The aim is to identify which of 11 point defects in crystals that contain selenium has a change in volume per atom of 0.50 % within 0.10 %. Candidates are calculated one after another with PBEsol in the unnamed code.

For each candidate, the distance to the site's neighbours obtained in earlier calculations is shown below.

```
candidate	crystal structure	defect	mean distance to neighbours (Å)
Cu2ZnSnSe4	I-42m	Li-doped, cell of 40 atoms	2.48
RuSe2	Pa-3	Bi-doped, cell of 24 atoms	2.78
SrYCuSe3	Cmcm	Mn-doped, cell of 36 atoms	2.47
Cd3Hg2SeS4	I-4m2	Sb-doped, cell of 30 atoms	2.65
MgHgTeSe	R3m	14.3% Tl	2.92
Zn2TeSe	P3m1	P-doped, cell of 36 atoms	2.30
TiSnSe	P3m1	Cl-doped, cell of 27 atoms	2.39
CdAg2SnSe2S2	Fmm2	25% Zn	2.41
In2CuAsSe2	I-4m2	Sb-doped, cell of 30 atoms	2.65
Cd4Te3Se	Pm	Al-doped, cell of 32 atoms	2.58
Cu4SeO	P-43m	Bi-doped, cell of 24 atoms	2.55
```

In earlier results for point defects in crystals that contain selenium, the change in volume per atom is mostly larger when the distance to the site's neighbours is larger. The selection of candidates is based on this. For Cl-doped TiSnSe, the first candidate, the calculated change in volume per atom is -0.12 %. This result is below the target, so a crystal with a larger distance to the site's neighbours is taken next: CdAg2SnSe2S2 with 25% Zn, whose distance to the site's neighbours is 2.41 Å. It gives -0.37 %. The result for CdAg2SnSe2S2 with 25% Zn moved away from the target, contrary to the rule of thumb, which shows that the distance to the site's neighbours is not the only factor. The search is continued. A larger distance to the site's neighbours is sought in the next candidate because the last result lies below the target. This leads to Li-doped Cu2ZnSnSe4, with 2.48 Å, which gives 0.44 %. The search ends here, since this crystal reaches the target of 0.50 % within the tolerance after three runs.